This study searches for the pressure that brings the lattice parameter c of B2PN (P-6m2) to 6.0812 Å, to within 0.0400 Å, using PBE+D3 calculations in VASP 6.6.1. Only the settings 0, 1.5, 3, 4.5 and 6 GPa were available for the runs.

We start at 0 GPa, where the calculation yields 6.8494 Å. At this point the result is too high. It is known that pressure usually shortens the lattice parameters. This points the search toward 1.5 GPa, where the value is 6.5320 Å. From the last two runs, a linear estimate puts the target at about 3.6 GPa. The closest setting available is 3 GPa, and there the result is 6.3326 Å.

According to a straight line through the previous two runs, the target lies at about 4.9 GPa. At 4.5 GPa, the setting closest to this, the calculation gives 6.1821 Å. A straight line through the last two runs reaches the target at about 5.5 GPa. The nearest available setting is 6 GPa, which gives 6.0584 Å. The value is close enough to the target, and the search ends after five runs.